The question here is at which biaxial strain in the (0001) plane the static permittivity of ZrSnO3 (R3m) reaches 22.89, within 0.05. We answer it with r2SCAN calculations in the unnamed plane-wave code. Runs can be done at -1, -0.5, 0, +0.5 and +1 %, but not at any setting in between or beyond.

Our starting point is −0.5 %, which gives 22.54. We are below the target, and with only one run we cannot say which way to go. Trying −1 % gives 22.41. A straight line through the last two runs reaches the target at about +0.85 %. The nearest available setting is +1 %, which gives 23.32.

From a straight line through the two latest results, the target should be reached at about +0.05 %. Running at 0 %, the nearest option, gives 22.73. Drawing a straight line through the last two points puts the target near +0.27 %, so we run at +0.5 %, the closest setting available, and get 22.98. No setting hits the target. The target of 22.89 lies between the results for 0 % and +0.5 %, which are neighbouring settings, but neither is close enough. The nearest is +0.5 % with 22.98. A straight line between the two results reaches the target at about +0.32 %.